The density of W3MoO12 (P4) should come to 6.22 g/cm³ (tolerance 0.01 g/cm³). The biaxial strain in the (001) plane is varied, and each setting is calculated with PBE in VASP. Calculations are limited to -1.5, -0.75, 0, +0.75 and +1.5 %.

Run 1, at +1.5 %, yields 6.01 g/cm³. Current value too low. As stretching a crystal usually lowers its density, +0.75 % is the setting to try now. It gives 6.07 g/cm³. Moving further in the same direction, to -0.75 %, gives 6.22 g/cm³. Target reached, and the search ends after three runs.